This part looks for the biaxial strain in the (0001) plane that gives SiC (P6_3mc) a density of 3.095 g/cm³, within 0.007 g/cm³. All runs use CHGNet 0.3.0 in the chgnet package. The settings we can compute are limited to -2, -1, 0, +1 and +2 %.

We start at 0 %, which gives 3.172 g/cm³. So far the result is too high. We know that stretching a crystal usually lowers its density, and that points the search toward +2 %. The run with +2 % gave 3.099 g/cm³. That is inside the tolerance for a target of 3.095 g/cm³, so we stop after two runs.